Which biaxial strain in the (001) plane brings the mean nearest-neighbour distance of AgMo7 (C2/m) to 2.705 Å, within 0.001 Å, was established by successive PET-OMat-S calculations with UPET 0.3.1. Calculations are available only at -1, 0, +1 and +2 %, so the search is confined to these settings.

The search begins at -1 %, where the value is 2.677 Å. It is known that stretching a crystal usually moves its atoms apart. As the result so far was too low, the search continued with +1 %, yielding 2.700 Å.

The previous step fell short of the target, so the setting was taken further, to +2 %, where the value is 2.705 Å. That result falls within the tolerance, which brought the search to an end.